Task: among 14 elemental crystals, find one with a Young's modulus of 125.35 GPa to within 10.00 GPa. Candidates are calculated one after another with PBE in the unnamed plane-wave code. Below is the mean nearest-neighbour distance per candidate, as found in earlier calculations.

| candidate | mean nearest-neighbour distance (Å) |
|---|---|
| Ti (hcp) | 2.8793 |
| Cr (bcc) | 2.4662 |
| Sn (diamond) | 2.8816 |
| Sr (fcc) | 4.2611 |
| Fe (bcc) | 2.4531 |
| Ca (I4/mmm) | 3.8985 |
| Sn (Pm-3m) | 3.0887 |
| Ta (bcc) | 2.8739 |
| Rh (Fd-3m) | 2.6657 |
| Pd (hcp) | 2.7668 |
| Ir (fcc) | 2.7376 |
| Sr (bcc) | 4.1191 |
| Ba (bcc) | 4.3462 |
| Al (fcc) | 2.8568 |

Earlier work on elemental crystals suggests a rule of thumb: where the mean nearest-neighbour distance is larger, the Young's modulus is mostly lower. We follow it here. We started with Ta. Its Young's modulus comes out at 182.97 GPa. The last result is above the target, so the search moves to a larger mean nearest-neighbour distance. Sn (Pm-3m), with 3.0887 Å, gives 35.00 GPa. The linear estimate points to a mean nearest-neighbour distance of about 2.9575 Å. Closest among the rest is Sn (diamond), with 2.8816 Å. Result: 51.74 GPa. Below target. Next is Ti, with a smaller mean nearest-neighbour distance (2.8793 Å). Result: 120.36 GPa. That settles it: this is the crystal we were looking for.